Search over strain along [001] under uniaxial stress for the target volume per atom of BaO2 (I4/mmm)

At what strain along [001] under uniaxial stress does the volume per atom of BaO2 (I4/mmm) reach 16.54 Å³, within 0.01 Å³? Calculations with HSE06 in VASP 6.6.1 were used to find out. Bear in mind that we can only look at -3, -2, -1 and 0 %, since those are the settings for which runs can be done here.

At −1 %, the starting point, the result is 16.44 Å³. The value so far is too low. Since stretching a crystal usually gives it more volume, the next setting to try is 0 %, which gives 16.54 Å³. That meets the target within the tolerance, which ends the search after two runs.